# Share of In replaced by Al needed for a given reflectance at 589 nm in GaInSbAs (P2)

The aim is to find the share of In replaced by Al at which GaInSbAs (P2) has a reflectance at 589 nm of 31.4 %, within 0.2 %. Method: TASK in VASP. Before these calculations, each structure was relaxed with PBEsol. The search is limited to 0, 33.3, 66.7 and 100 %, as runs at other settings are not possible.

Starting at 0 % gives 33.8 %. Starting at the extreme setting left a value that is too high. Every remaining setting lies on one side. The next run uses 66.7 % and gives 31.5 %. This is within the tolerance of the target, so the search ends.